This section determines the pressure at which the lattice parameter c of NbN (WC type) equals 2.851 Å to within 0.001 Å, using PET-OMAD-S calculations in UPET. The set of settings at which runs are possible is limited to 0, 2.5, 5 and 10 GPa.

The first run, at 0 GPa, gives 2.859 Å.
The current value is too high. It is known that pressure usually shortens the lattice parameters. The search therefore moves to 5 GPa, which yields 2.847 Å.
A straight line through the last two runs reaches the target at about 3.3 GPa. The nearest available setting, 2.5 GPa, gives 2.853 Å.
The target, 2.851 Å, lies between the results for 2.5 GPa and 5 GPa, which are neighbouring settings, but neither result is within the tolerance. The closest is 2.5 GPa, with 2.853 Å. A linear interpolation between the two results reaches the target at about 3.3 GPa.